**Search over pressure for a target effective hole mass of SiGeO4 (P6_3)**

The aim was to find the pressure at which the effective hole mass of SiGeO4 (P6_3) reached 2.054 mₑ, within 0.020 mₑ. This was answered with r2SCAN calculations in VASP. Runs were possible only at the following settings: 0, 3, 6, 9 and 12 GPa.

The first run, at 9 GPa, gave 1.899 mₑ. Too low so far. One run alone could not show the direction, and a second was made at 3 GPa, with 2.041 mₑ. That met the target of 2.054 mₑ within the tolerance, so the search stopped.